The volume per atom of CdHgTeS (P3m1) as a function of strain along [0001] under uniaxial stress

To pin down the strain along [0001] under uniaxial stress at which CdHgTeS (P3m1) had a volume per atom of 31.505 Å³, within 0.009 Å³, a series of PBE runs was made in the unnamed code. Only a fixed set of settings was available for the simulations: -0.5, 0, +0.5 and +1 %.

Starting at 0 %, the calculation returned 31.442 Å³. The value so far was too low. Since stretching a crystal usually gives it more volume, the next run used +0.5 %, which gave 31.504 Å³. This result fell within the tolerance, so no further runs were needed. In all, the search took two runs.